# A target Young's modulus among crystals of four elements

Among 14 crystals of four elements, find one with a Young's modulus of 224 GPa to within 10 GPa. Each candidate needs its own PET-OMAD-S calculation in UPET.

The table shows the mean nearest-neighbour distance for every candidate, taken from earlier calculations.

| candidate | structure | mean nearest-neighbour distance (Å) |
|---|---|---|
| Sc4AlGaN6 | C2 | 2.1476 |
| Zn3CdTe3Se | R3m | 2.5618 |
| Si4Ge4SnC | R3m | 2.2738 |
| CaZnC2O6 | R-3 | 1.4782 |
| Zn4Te2SeS | Amm2 | 2.4454 |
| TiAlWC | P-6m2 | 2.2693 |
| Mg2PbSe2S | Cmc2_1 | 2.5354 |
| Ta2Nb4AsP5 | Imm2 | 2.5212 |
| Li2HgSiSe4 | Aem2 | 2.3779 |
| NaLi4Ag3S4 | P-43m | 2.5604 |
| MgSiSbAs | I2_12_12_1 | 2.4950 |
| ZnPtTeSe | P4/mmm | 2.6784 |
| Na4Mg3ZnAs4 | I-42m | 2.7566 |
| ZrTi2Mo2N5 | C2/m | 2.0747 |

Earlier results for crystals of four elements show a pattern. Those with a larger mean nearest-neighbour distance mostly have a lower Young's modulus. This guides our choice.

Our first choice is Zn3CdTe3Se. The calculation gives 55 GPa. A smaller mean nearest-neighbour distance should bring the value up. So we try ZrTi2Mo2N5, at 2.0747 Å. The result is 218 GPa. This crystal meets the target of 224 GPa. The search is complete.